The task is to find the biaxial strain in the (010) plane at which the density of Y2Sc3Al3N8 (Cm) reaches 4.67 g/cm³, to within 0.01 g/cm³. Calculations with r2SCAN in VASP are used to answer it. For this study, calculations are possible at -2.4, -1.6, -0.8 and 0 % and at no other setting.

A first calculation at 0 % yields 4.58 g/cm³. With the current result too low, the search moves to -0.8 %, because stretching a crystal usually lowers its density. The new value is 4.62 g/cm³. The last two runs, joined by a straight line, point to about -1.80 %. The run at -1.6 %, the nearest available, gives 4.67 g/cm³. The value falls within tolerance, which concludes the search after three runs.